Which strain along [010] under uniaxial stress gives Si7C (Amm2) the mean nearest-neighbour distance we want

This search looks for the strain along [010] under uniaxial stress that gives Si7C (Amm2) a mean nearest-neighbour distance of 2.1424 Å, within 0.0004 Å. All runs use PBEsol in VASP 6.6.1. Only a fixed set of settings is available for runs, namely -1, -0.5, 0, +0.5 and +1 %.

Our first run is at 0 %, with a result of 2.1383 Å. Given that stretching a crystal usually moves its atoms apart, and with the last value too low, the search moves on to +1 %. That run gives 2.1426 Å.

That lands within the tolerance, so we are done after two runs. An interpolation between the runs puts exactly 2.1424 Å at roughly +0.953 %.